Which of 8 crystals that contain iridium has a density of states near the Fermi level of 0.68 states/eV per atom, within 0.01 states/eV per atom? We calculate the density of states near the Fermi level for one candidate at a time, with PBEsol+SOC in VASP 6.6.1. All structures are first relaxed with r2SCAN. Only then do we compute the values. For all candidates the mean atomic mass is known in advance. Here it is:

```
candidate   structure  mean atomic mass (u)
TiIr3      Cu3Au type                 156.1
TiIr7           Fm-3m                 174.2
Al2CuIr       Heusler                  77.4
Al2PtIr       Heusler                 110.3
Al2CoIr       Heusler                  76.3
Fe2IrSn         F-43m                 105.7
Al2RhIr       Heusler                  87.3
IrO2           rutile                  74.7
```

For crystals that contain iridium, earlier results link the two properties: when the mean atomic mass is higher, the density of states near the Fermi level is mostly higher. We choose candidates with this in mind.

Fe2IrSn goes first. It gives 0.64 states/eV per atom. The value falls short. We choose Al2PtIr, whose mean atomic mass of 110.3 u is higher. The calculation yields 0.62 states/eV per atom. The result for Al2PtIr moves away from the target. This goes against the rule of thumb. So the mean atomic mass is not all that counts. The search goes on. We need a higher value, so we move to a higher mean atomic mass. TiIr3 has 156.1 u and gives 0.68 states/eV per atom. This crystal meets the target. No further calculation is needed.